This entry determines, by PBEsol calculations in Quantum ESPRESSO 7.5, the pressure at which ZrTiSe4 (P-4m2) attains a lattice parameter c of 6.464 Å within 0.006 Å. Calculations can be done at 0, 1.5, 3 and 4.5 GPa and at no other settings.

The first run, at 3 GPa, gives 6.425 Å. So far the result is too low. It is known that pressure usually shortens the lattice parameters. This points me to 0 GPa, and that run gives 6.506 Å.

From the last two runs, a straight line points to about 1.6 GPa. At 1.5 GPa, the nearest available setting, the result is 6.463 Å. This result lies close enough to 6.464 Å, and the search ends after three runs.